A crystal with the wanted bulk modulus among crystals that contain oxygen

I looked for a bulk modulus of 146 GPa, within 7 GPa, among 14 crystals that contain oxygen. Each candidate was calculated in turn, using vdW-DF-cx in SIESTA.

Below is what earlier calculations give for the formation energy of each candidate.

\begin{tabular}{lr}
\hline
candidate & formation energy (eV/atom) \\
\hline
Sr3PbO (Pm-3m) & -1.717 \\
BaSrHfTiO6 (F-43m) & -3.661 \\
TiO2 (fluorite) & -3.110 \\
InWO4 (Cmmm) & -1.902 \\
TiPbSeO2 (P4/mmm) & -1.803 \\
BaNb2PbO6 (Fm-3m) & -2.714 \\
TiO2 (I4\_1/amd) & -3.322 \\
KLaSn2O6 (P4/mmm) & -2.356 \\
Li2TaSbO6 (R3) & -2.246 \\
HfTiO4 (I4\_1md) & -3.470 \\
Ca3PbO (Pm-3m) & -1.773 \\
GePbO2 (P4mm) & -1.248 \\
ZnCoO2 (P-6m2) & -1.133 \\
ZnFeO2 (P-6m2) & -1.286 \\
\hline
\end{tabular}

Among crystals that contain oxygen, a higher formation energy mostly goes with a lower bulk modulus. That guides the choice here.

I started with GePbO2, which gave 49 GPa. The value was too low, so the next candidate needed a lower formation energy. KLaSn2O6 has -2.356 eV/atom. Its result was 148 GPa. That matches 146 GPa within the tolerance. This is the one. It took two runs.